We search 9 crystals of two elements for one with a minimum direct gap of 3.755 eV to within 0.200 eV, running MVS calculations in VASP 6.6.1 one candidate at a time. The crystal structures were relaxed beforehand with HSE06. Below, each candidate is listed with its mean atomic mass, which we already know.

```
candidate  structure  mean atomic mass (u)
GeSe2          I-42d                    77
SiO2          rutile                    20
CdP2          Pna2_1                    58
ZrO2          P2_1/c                    41
SiO2          P3_221                    20
SiC             P3m1                    20
SiGe          P6_3mc                    50
SiSn          P6_3mc                    73
BP          wurtzite                    21
```

Earlier results give us a hint for crystals of two elements. Those whose mean atomic mass is higher mostly have a minimum direct gap that is smaller, so we pick candidates with that in mind.

We start with SiSn, whose minimum direct gap comes out as 1.247 eV.

Too low. We move to ZrO2, whose mean atomic mass is lower at 41 u, and get 4.387 eV.

From a straight line through the last two points, the target should sit at a mean atomic mass of about 47 u. SiGe, at 50 u, is the closest one left and gives 1.527 eV.

After three runs, the search ends without a match. Judging by the results so far and the rule that guided the search, the crystal we want should have a mean atomic mass between 41 u and 50 u, but none of the untried candidates falls in that range. The closest result came from ZrO2, at 4.387 eV.